Bi2TeSe2 (R-3m): locating the strain along [0001] under uniaxial stress that yields a chosen band gap

The question is at which strain along [0001] under uniaxial stress the band gap of Bi2TeSe2 (R-3m) reaches 0.752 eV, within 0.007 eV. Calculations with LDA in Elk are used to answer it. Prior to these calculations, all structures had been relaxed using HSE06+D3. It should be recorded that runs were possible at 0, +1.2, +2.4 and +3.6 % and at no other settings.

Starting at 0 %, the calculation yielded 0.697 eV. Because the first run was made at the extreme setting and its result was too low, the search can proceed in one direction only. The run at +2.4 % followed and gave 0.813 eV.

A linear estimate from the last two results places the target near +1.1 %. The run at +1.2 %, the closest setting available, gave 0.748 eV. The result agrees with the target of 0.752 eV within the tolerance, so no further runs are needed. The search took three runs.